**Finding a crystal with a set formation energy among crystals that contain hafnium**

For 13 crystals that contain hafnium, PBE calculations in VASP 6.6.1 determine the formation energy one crystal at a time until one matches -0.872 eV/atom within 0.100 eV/atom.

The following table lists the mean nearest-neighbour distance for each candidate, taken from earlier calculations.

| candidate | mean nearest-neighbour distance (Å) |
|---|---|
| Hf5P2CN2 (Cm) | 2.29 |
| HfNb3N4 (C2/m) | 2.21 |
| Cs2HfAsP (Immm) | 2.97 |
| ZrHf2MoC4 (C2/m) | 2.26 |
| HfTiO4 (Pmmm) | 2.02 |
| Hf2W3N5 (I4/mmm) | 2.16 |
| SrHfSb2Se2 (P4mm) | 2.89 |
| ZrHf2TiO8 (P2) | 2.02 |
| Hf3GeO8 (P-43m) | 1.97 |
| HfTi2WSi4 (Pm) | 2.50 |
| ZrHfCN (Cm) | 2.30 |
| Zr3Hf3CN5 (Cm) | 2.28 |
| Zr2Hf2C3N (R3m) | 2.30 |

This trend holds for crystals that contain hafnium in earlier results: as the mean nearest-neighbour distance gets larger, the formation energy mostly gets higher. It guides which candidate comes next.

The first candidate is ZrHf2TiO8, with a formation energy of -3.402 eV/atom. Since the value is too low, we move to a larger mean nearest-neighbour distance and calculate SrHfSb2Se2 (2.89 Å), which yields -0.925 eV/atom. This crystal reaches the target of -0.872 eV/atom within the tolerance, and the search stops.